**Searching bismuth-doped crystals that contain germanium for a chosen change in volume per atom**

Using MACE-MPA-0 in MACE, we calculate the change in volume per atom of 10 bismuth-doped crystals that contain germanium one at a time until one reaches 2.0 %, within 0.2 %.

We already know the distance to the site's neighbours of each candidate from previous calculations. The values are as follows.

<table>
<tr><th>candidate</th><th>crystal structure</th><th>defect</th><th>mean distance to neighbours (Å)</th></tr>
<tr><td>Si3Ge2</td><td>R-3m</td><td>Bi-doped, cell of 30 atoms</td><td>2.676</td></tr>
<tr><td>GeSn</td><td>P3m1</td><td>Bi-doped, cell of 24 atoms</td><td>2.911</td></tr>
<tr><td>Pt8Si5Ge3</td><td>Pm</td><td>Bi-doped, cell of 32 atoms</td><td>2.873</td></tr>
<tr><td>La2MgGeO6</td><td>R-3</td><td>Bi-doped, cell of 70 atoms</td><td>2.241</td></tr>
<tr><td>Mg2GeSnO6</td><td>R3</td><td>Bi-doped, cell of 40 atoms</td><td>2.169</td></tr>
<tr><td>GeSn2Te4</td><td>P-1</td><td>Bi-doped, cell of 35 atoms</td><td>3.163</td></tr>
<tr><td>Hf2SiGeO8</td><td>I-4</td><td>Bi-doped, cell of 24 atoms</td><td>2.352</td></tr>
<tr><td>Si3GeO8</td><td>Cmmm</td><td>Bi-doped, cell of 48 atoms</td><td>2.081</td></tr>
<tr><td>SiGe3</td><td>P3m1</td><td>Bi-doped, cell of 48 atoms</td><td>2.677</td></tr>
<tr><td>SiGe2SnO8</td><td>Cmm2</td><td>Bi-doped, cell of 24 atoms</td><td>2.166</td></tr>
</table>

For bismuth-doped crystals that contain germanium, earlier results link a larger distance to the site's neighbours to a smaller change in volume per atom in most cases. We let this steer the search.

Our first choice, Bi-doped Si3GeO8, yields 4.8 %. That is too high, so we turn to a crystal with a larger distance to the site's neighbours: Bi-doped Si3Ge2, with 2.676 Å. It gives 2.3 %. Joining the last two results with a straight line, we expect the target near a distance to the site's neighbours of 2.747 Å. The nearest candidate left is Bi-doped SiGe3, with 2.677 Å. It yields 1.3 %. The three runs do not produce a match. We expect the wanted crystal to have a distance to the site's neighbours between 2.676 Å and 2.677 Å, based on the results so far and the guiding rule, yet no untried candidate falls between these values. The closest result remains 2.3 %, for Bi-doped Si3Ge2.